# Finding the pressure at which Pt2Si (P6_3/mmc) has a desired lattice parameter c

This study addressed the pressure required for a lattice parameter c of 6.16 Å in Pt2Si (P6_3/mmc), within 0.02 Å. The lattice parameter c was calculated with PET-OMat-S using UPET. Only the settings 0, 3, 6 and 12 GPa were available for the calculations.

At 0 GPa, the initial run resulted in 6.32 Å. The next step followed from the fact that pressure usually shortens the lattice parameters. Given that the value so far was too high, 6 GPa was evaluated and produced 6.16 Å. The target of 6.16 Å was thus met within the tolerance, and no further runs were made.